Which of 13 crystals of space group Cmmm has a mean nearest-neighbour distance of 2.38 Å, within 0.03 Å? To answer this, we calculate the mean nearest-neighbour distance of one candidate after another with PBEsol in VASP.

The table below gives the mean atomic mass of every candidate, which is known beforehand.

```
candidate	mean atomic mass (u)
Nb3VO8	38.1
MnCu5	62.1
Mg2TiB6	17.9
SnC3O8	23.6
Sc3AlFe2O9	27.8
CrPt5	171.2
VCo3Si8	37.7
TiMo3	83.9
NiRu3Si8	48.9
CaZnCu4	59.9
NbMo	94.4
LaLuMgGe2	96.7
NbWMo2	117.2
```

Among crystals of space group Cmmm, a higher mean atomic mass has mostly gone together with a larger mean nearest-neighbour distance in earlier results. We use this tendency to choose among the candidates.

Starting with NbMo, we obtain 2.75 Å. The result exceeds the target. We therefore turn to NiRu3Si8, whose mean atomic mass is lower at 48.9 u, and obtain 2.37 Å. The value is within the tolerance of the target, and this crystal is the one sought.